### Search among crystals that contain sulfur for a target transverse speed of sound

The aim is to find, among 12 crystals that contain sulfur, one with a transverse speed of sound of 2.000 km/s, within 0.070 km/s. Candidates are calculated one at a time with MACE-MPA-0 in MACE 0.3.16.

The table lists the mean atomic mass of each candidate, which is already known.

| candidate | mean atomic mass (u) |
|---|---|
| Pb2SeS (C2/m) | 131.36 |
| SnPbSeS (Pmm2) | 109.24 |
| NaV2S4 (P2/m) | 36.16 |
| MgFeS2O8 (C2/m) | 22.69 |
| Eu2TeS (P4/mmm) | 115.90 |
| CdCu2SnSe3S (Cm) | 78.40 |
| Mg8TeSeS6 (Pm) | 37.09 |
| Cd6TeSe3S2 (P3m1) | 91.92 |
| Zn3CdHg2S6 (Cm) | 75.17 |
| BaNa2S2 (P-3m1) | 49.49 |
| Zr2Ti2SeS7 (Cm) | 48.46 |
| Ni4P3S5 (R3) | 40.67 |

Earlier results for crystals that contain sulfur show that those with a higher mean atomic mass mostly have a lower transverse speed of sound, and this guides the choice.

1. The first candidate is BaNa2S2, with a transverse speed of sound of 2.756 km/s.
2. Too high. Next comes CdCu2SnSe3S, whose mean atomic mass is higher at 78.40 u, and it gives 1.853 km/s.
3. A straight line through the last two results puts the target at a mean atomic mass of about 73.69 u. Of those left, Zn3CdHg2S6 comes nearest (75.17 u), and it gives 2.012 km/s.

The search is complete, since this crystal's result is within the tolerance.